Our question: at what biaxial strain in the (001) plane does the volume per atom of MnO2 (Pnma) reach 10.563 Å³, within 0.010 Å³? We answer it with SevenNet-l3i5 calculations in SevenNet. We can only run the calculation at a fixed set of settings. These are -3, -1.5, 0, +1.5 and +3 %.

We begin with a run at 0 %. It returns 10.595 Å³. Physics tells us that stretching a crystal usually gives it more volume. The value is too high, so we step to -1.5 %. The result is 10.567 Å³. The result lies within the tolerance. The search is over after two runs.